Finding the biaxial strain in the (001) plane that gives Ti2NiPtSi4 (Pm) a chosen density

This example asks at which biaxial strain in the (001) plane the density of Ti2NiPtSi4 (Pm) equals 6.316 g/cm³, to within 0.010 g/cm³. We answer it by calculations in GPAW 26.7.0 with PBE. Calculations are available only at the following settings: -1.6, -0.8, 0, +0.8 and +1.6 %.

The first run, at 0 %, gives 6.426 g/cm³. The value so far is too high. Since stretching a crystal usually lowers its density, the next setting should lie on the side this indicates, so we try +1.6 %. It gives 6.321 g/cm³. This is within the tolerance of the target, so the search ends here.